We look for a crystal with a maximum zone-centre phonon frequency without LO shift of 385 cm⁻¹, give or take 10 cm⁻¹, among 11 crystals that contain tin. The calculations use PET-MAD-S 1.6 in UPET and are done for one candidate at a time.

The following table gives the known mean atomic mass of each candidate.

<table>
<tr><th>candidate</th><th>mean atomic mass (u)</th></tr>
<tr><td>Ge7SnPb4 (Cm)</td><td>121.33</td></tr>
<tr><td>GeSn4Te4Se (I4mm)</td><td>113.68</td></tr>
<tr><td>Au6SnSb (Pmm2)</td><td>177.79</td></tr>
<tr><td>AgAuPd2Sn2 (P-3m1)</td><td>125.85</td></tr>
<tr><td>BaSn3 (Cu3Au type)</td><td>123.37</td></tr>
<tr><td>BaSrSn6 (Fm-3m)</td><td>117.15</td></tr>
<tr><td>Pd12Sn3Sb (Fmm2)</td><td>109.68</td></tr>
<tr><td>V5Sn (Cmmm)</td><td>62.24</td></tr>
<tr><td>SnO2 (fluorite)</td><td>50.24</td></tr>
<tr><td>KSn2AsBr2 (P-6m2)</td><td>85.21</td></tr>
<tr><td>CuAu2Sn3 (P6_3/mcm)</td><td>135.60</td></tr>
</table>

For crystals that contain tin, earlier results suggest that the maximum zone-centre phonon frequency without LO shift tends to be lower when the mean atomic mass is higher. We let this guide the search.

A calculation for BaSrSn6 comes first and yields 143 cm⁻¹. The result is below the target. The next candidate should have a lower mean atomic mass, so we take SnO2 (50.24 u) and obtain 546 cm⁻¹. Drawing a straight line through the last two points, we expect the target near a mean atomic mass of 76.97 u. The closest remaining candidate is KSn2AsBr2, at 85.21 u, which yields 189 cm⁻¹. From a straight line through the last two results we estimate a mean atomic mass of 66.01 u. The nearest candidate left is V5Sn, with 62.24 u, giving 317 cm⁻¹. At this point the search stops without a match. From the results so far and the rule that guided the search, the crystal we want should have a mean atomic mass between 50.24 u and 62.24 u, yet none of the untried candidates falls in that range. The closest result came from V5Sn, with 317 cm⁻¹.